The shear modulus of crystals of space group P6_3/mmc: a screening

The task: among 10 crystals of space group P6_3/mmc, find a crystal with a shear modulus of 120.2 GPa, within 5.0 GPa. VASP 6.6.1 with LDA calculates one candidate after another.

The following table collects the formation energy of the candidates, as earlier calculations give it.

```
candidate  formation energy (eV/atom)
ScInSe3                         -0.95
MoSe2                           -0.73
SrAgAs                          -0.83
MoS2                            -1.09
Na2MgHg                         -0.16
InCuO2                          -1.40
Na2MgZn                          0.10
NaTaO2                          -2.61
LiTaO2                          -2.77
ScN                             -2.17
```

Earlier results for crystals of space group P6_3/mmc show that those with a higher formation energy mostly have a lower shear modulus, and this guides the choice of the next candidate.

The search starts with ScInSe3, whose shear modulus comes out as 15.3 GPa. The result lies below the target. We therefore turn to LiTaO2, whose formation energy of -2.77 eV/atom is lower, and obtain 122.0 GPa. This crystal is therefore the one the search looks for.